This search looks for the pressure at which Y2GaAg (P4/mmm) reaches a minimum optical phonon frequency of 109.77 cm⁻¹, within 0.70 cm⁻¹. I ran the calculations with PBEsol in GPAW 26.7.0. In this setup, runs are possible only at 0, 1.5, 3 and 6 GPa.

I started at 0 GPa and obtained 95.61 cm⁻¹. Because the first result was too low at the extreme setting, only one side of the range is left to search. I took 1.5 GPa next and obtained 99.78 cm⁻¹. A straight line through the last two runs reaches the target at about 5.1 GPa. The nearest available setting is 6 GPa, which gave 109.83 cm⁻¹. The result lies within the tolerance of the target, so no further runs are needed.

For reference, I collect every run from this section below, in the order they were carried out.

```
pressure (GPa),min. optical phonon at Γ (cm⁻¹)
0,95.61
1.5,99.78
6,109.83
```